Finding the biaxial strain in the (001) plane that gives CuAg11Sn4 (Pmm2) a target in-plane stress

This section finds the biaxial strain in the (001) plane that gives CuAg11Sn4 (Pmm2) an in-plane stress of -1.264 GPa. The tolerance is 0.200 GPa. PET-MAD-S 1.6 calculations in UPET 0.3.1 are used. The available settings are -2.4, -1.2, +1.2 and +2.4 %. No other settings can be run.

The first run, at +2.4 %, gives 1.867 GPa. The current result is too high. It is known that more stretching needs more tensile stress. This points to +1.2 %, which gives 1.031 GPa. A linear estimate from the last two runs puts the target near -2.1 %. We run at -2.4 %, the closest setting, and get -2.432 GPa. A straight line through the last two runs reaches the target at about -1.2 %. The nearest available setting is -1.2 %. It gives -1.161 GPa. That is close enough to -1.264 GPa. No further runs are needed.